To find a crystal among 12 crystals that contain selenium with a band gap of 1.584 eV (within 0.100 eV), candidates were calculated one after another at the WC level using SIESTA. The table below gives the known mean atomic mass for all candidates.

| candidate | mean atomic mass (u) |
|---|---|
| Sr2MgB2Se6 (C2/m) | 63 |
| MgSnTeSe (R3m) | 87 |
| GaIn3Te2Se2 (F222) | 103 |
| Mg5SeS4 (Cm) | 33 |
| Zn4Hg4Se3S5 (Cm) | 91 |
| TaNb3Ge2Se2 (C2) | 95 |
| BaLi2Se2 (I4/mmm) | 62 |
| Cu2Se (Pn-3m) | 69 |
| SnPbSeS (R3m) | 109 |
| Hg4Se3S (P-43m) | 134 |
| Mg3ZnSeS3 (Pmm2) | 39 |
| V2Se5 (I4/mmm) | 71 |

The choice among the candidates is guided by earlier results for crystals that contain selenium, in which a higher mean atomic mass mostly came with a smaller band gap.

We began with TaNb3Ge2Se2, whose band gap comes out as 0.000 eV. As the result is too low, Mg3ZnSeS3 was taken next because of its lower mean atomic mass, 39 u, and it gives 2.593 eV. A linear estimate from the last two results places the target near a mean atomic mass of 61 u. The closest remaining candidate is BaLi2Se2, with 62 u. It gives 1.607 eV. As this value agrees with 1.584 eV within the tolerance, this is the crystal sought, and the search ends here.